We look for the strain along [010] under uniaxial stress that brings the uniaxial stress of Co2SiGe (P2_1) to -2.239 GPa, with a tolerance of 0.200 GPa, using PBE calculations in VASP. Calculations are possible at -1, -0.5, +0.5 and +1 %, but not at any setting in between.

We start at -0.5 %, which gives -1.128 GPa. At this stage the value is too high. We know that more stretching needs more tensile stress, so we move to -1 % and obtain -2.319 GPa. As this falls within the tolerance, we stop the search, having made two runs in total. If we interpolate between the runs, exactly -2.239 GPa corresponds to about -0.966 %.